### Finding the biaxial strain in the (001) plane that gives ScNi2 (cubic Laves) a target in-plane stress

The target is an in-plane stress of 1.0 GPa for ScNi2 (cubic Laves), with a tolerance of 0.2 GPa. We vary the biaxial strain in the (001) plane and compute each setting with PET-OMAD-S in UPET 0.3.1. The setup permits runs at -1, -0.5, +0.5 and +1 %. No intermediate or further settings enter the calculation.

At +1 %, the first calculation yields 2.0 GPa.

The current value is too high. Since more stretching needs more tensile stress, the search moves to +0.5 %, which gives 1.0 GPa. With this result inside the tolerance around the target of 1.0 GPa, the search concludes after two runs.